The question is which of 10 films with (10-10) faces has an ionisation energy of 5.594 eV, within 0.080 eV. The ionisation energy is calculated with PBEsol in GPAW, one candidate at a time. For each candidate, the band gap is available from earlier calculations:

| candidate | crystal structure | film | band gap (eV) |
|---|---|---|---|
| RbZnBr3(10-10) | P6_3/mmc | 6.4 Å | 3.373 |
| BaNaBi(10-10) | P-62m | 7.4 Å | 0.294 |
| CdSe(10-10) | – | 11 Å, Se at the surface | 1.123 |
| KAgBr2(10-10) | P-3m1 | 3.7 Å | 2.271 |
| NaS(10-10) | P-62m | 17.5 Å | 0.203 |
| GeC(10-10) | wurtzite | 8.4 Å, H-capped | 2.635 |
| SnPb2Te2Se(10-10) | P-3m1 | 11.5 Å | 0.296 |
| Cd3Se2S(10-10) | – | 11 Å, S at the surface | 1.213 |
| GaSb(10-10) | wurtzite | 14.9 Å | 0.402 |
| MgO(10-10) | wurtzite | 14.3 Å | 2.899 |

Among films with (10-10) faces, a larger band gap mostly goes with a higher ionisation energy, at least in earlier results. That is a useful guide here.

For GaSb(10-10), the first candidate, the calculation gives 4.468 eV. Too low. Moving to a larger band gap, the next candidate is KAgBr2(10-10) at 2.271 eV, giving 5.258 eV. Drawing a straight line through the last two points, the target sits near a band gap of 3.066 eV. The closest remaining candidate is MgO(10-10) at 2.899 eV, which gives 5.465 eV. The last two results, joined by a straight line, reach the target at a band gap of about 3.290 eV. So next is RbZnBr3(10-10), with 3.373 eV, giving 5.613 eV. With that, the search is over, since this crystal meets the target within tolerance.